For CdTe (zinc blende), the strain along [110] under uniaxial stress giving a density of 5.523 g/cm³, with a tolerance of 0.004 g/cm³, was searched for. The calculations were carried out at the PBE level using GPAW. Runs are available at -2.4, -1.2, 0, +1.2 and +2.4 % only.

A first calculation was made at 0 %, yielding 5.557 g/cm³. A value that is too high has been obtained up to this point. Since stretching a crystal usually lowers its density, the setting +2.4 % is selected next, and the result is 5.513 g/cm³. Since the target is bracketed by the runs at 0 % and +2.4 %, +1.2 % was chosen as an intermediate setting. It yielded 5.534 g/cm³. No setting reaches the target within the tolerance. The target of 5.523 g/cm³ lies between the results for the neighbouring settings +1.2 % and +2.4 %, but neither result is close enough. The closest is obtained with +2.4 %, at 5.513 g/cm³. A straight line between the two results reaches the target at about +1.8 %.

A record of the runs, in the order in which they were made, is given below.

```
strain (%)  density (g/cm³)
0                     5.557
2.4                   5.513
1.2                   5.534
```